# Finding a crystal with a target elastic constant C12 among crystals of two elements

Suppose we need a crystal with an elastic constant C12 of 154 GPa, within 7 GPa, and we have 14 crystals of two elements to choose from. The elastic constant C12 is calculated with PBEsol in SIESTA 5.4.2, one candidate at a time. The mean nearest-neighbour distance of each candidate is already known from earlier calculations, and the table below lists it.

| candidate | mean nearest-neighbour distance (Å) |
|---|---|
| HfV2 (cubic Laves) | 2.707 |
| MgZr3 (Cu3Au type) | 3.130 |
| CoGe (P2_13) | 2.370 |
| HfO2 (rutile) | 2.079 |
| Na3Bi (P6_3/mmc) | 3.168 |
| HgTe (wurtzite) | 2.826 |
| Si3Sn (R3m) | 2.421 |
| CsBr (CsCl type) | 3.659 |
| LaIn3 (Cu3Au type) | 3.332 |
| WAs (I4_1md) | 2.558 |
| CaSe (rock salt) | 2.938 |
| VN (rock salt) | 2.045 |
| YAs (rock salt) | 2.881 |
| ScPd3 (Cu3Au type) | 2.786 |

For crystals of two elements, earlier results suggest that a larger mean nearest-neighbour distance usually goes together with a lower elastic constant C12. This gives us a useful hint about which candidate to try next.

The first candidate is ScPd3, and the calculation gives an elastic constant C12 of 143 GPa. This is too low, so we next try a crystal with a smaller mean nearest-neighbour distance: HfV2, whose mean nearest-neighbour distance is 2.707 Å. It gives 149 GPa. So this is the crystal we were looking for, with a result close enough to 154 GPa. The search took two runs.